We search for the biaxial strain in the (0001) plane that brings the in-plane stress of MoSe2 (P6_3/mmc) to −3.282 GPa, with a tolerance of 0.300 GPa. Each run uses PET-OMat-S+D3(BJ) in UPET 0.3.1. Only the settings -1.5, -0.75, +0.75 and +1.5 % are available for runs.

Starting at +1.5 % gives 3.075 GPa. The value so far is too high. Since more stretching needs more tensile stress, the next run uses −0.75 %. It gives −1.588 GPa. The linear estimate from the last two runs is about −1.57 %. We use the closest setting, −1.5 %, and get −3.248 GPa. This falls within the tolerance. The search is complete after three runs.

The following table summarizes every run in the order in which it was performed.

\begin{tabular}{lr}
\hline
strain (\%) & in-plane stress (GPa) \\
\hline
1.5 & 3.075 \\
-0.75 & -1.588 \\
-1.5 & -3.248 \\
\hline
\end{tabular}